**Candidate crystals of space group C2 that contain oxygen for a prescribed band gap**

The question is which of 15 crystals of space group C2 that contain oxygen has a band gap of 4.61 eV, to within 0.20 eV. Candidates are calculated one after the other with PBEsol in VASP.

The table below lists the mean nearest-neighbour distance for each candidate. These values come from earlier calculations.

```
candidate     mean nearest-neighbour distance (Å)
Ga3As2PO12                                   1.68
Ta3NbGa4O16                                  1.93
HfV2O6                                       1.78
MgZnAs2O7                                    1.77
Tl3Cu5O4                                     2.00
ZrSiGe2O8                                    1.71
MgZn2CdSi2O8                                 1.75
Te8O                                         2.61
ZrSi2GeO8                                    1.67
Lu3Y3Ta2O14                                  2.08
Na2BiSbO4                                    2.13
NaV2BiO7                                     1.81
In2Au2Se3O3                                  2.18
ScInSi2O7                                    1.72
Si2SnO6                                      1.66
```

In crystals of space group C2 that contain oxygen, the band gap and the mean nearest-neighbour distance have mostly varied in opposite directions in earlier results. The search relies on this tendency when choosing candidates.

1. The calculation begins with Ta3NbGa4O16 and yields 3.31 eV.
2. This result is too low. A crystal with a smaller mean nearest-neighbour distance is taken next. This is ZrSiGe2O8, with a mean nearest-neighbour distance of 1.71 Å, and it gives 4.42 eV.

This crystal is therefore the one sought, and the search ends.